Which biaxial strain in the (110) plane brings the minimum direct gap of K2NaAlF6 (Fm-3m) to 6.927 eV within 0.010 eV? Runs with revPBE+D3(BJ) in SIESTA 5.4.2 answer this. The search is limited to 0, +1, +2 and +3 %. Runs at other settings are not possible.

A first calculation at 0 % returns 7.227 eV.

The first run used an end setting and gave a value that was too high. Only settings on one side remain. The next is +2 %, which gives 7.034 eV.

From the last two runs, a straight line hits the target at roughly +3.1 %. At +3 %, the closest setting, the result is 6.931 eV.

The value is close enough. The search ends after three runs.